We searched for the pressure at which LiF (rock salt) had a minimum direct gap of 15.231 eV, allowing a deviation of 0.100 eV. All runs used G0W0@PBE in VASP 6.6.1. Before these calculations, the crystal structures had been relaxed with PBEsol. We restricted ourselves to 0, 5, 10, 15 and 20 GPa, because no calculations could be carried out at any other setting.

As a starting point we chose 0 GPa. The result was 13.561 eV. We had started at one end of the range, and the result there was already too low. Because no setting lay further out on that side, the search could only continue in the other direction. The next run used 10 GPa and returned 14.734 eV. From the last two points, a straight line gave about 14.2 GPa for the target. The nearest available setting was 15 GPa. It gave 15.206 eV. This was within the tolerance, so the search stopped here.

The table below lists all the runs described above, in the order in which they were made.

| pressure (GPa) | minimum direct gap (eV) |
|---|---|
| 0 | 13.561 |
| 10 | 14.734 |
| 15 | 15.206 |